ZrO2 (P4_2/nmc): tuning the shear modulus through the pressure

The target is a shear modulus of 103 GPa for ZrO2 (P4_2/nmc), with a tolerance of 2 GPa. The setting to be varied is the pressure. All runs use PBEsol in VASP. Only the settings 0, 5, 10, 15 and 20 GPa can be computed. Values between them are not available.

At 20 GPa, the starting point, the value is 118 GPa. The value from the first run is too high. That run used the outermost setting, so nothing lies further in that direction. We therefore turn to 10 GPa, and obtain 103 GPa. That value falls within the tolerance, and the search stops here.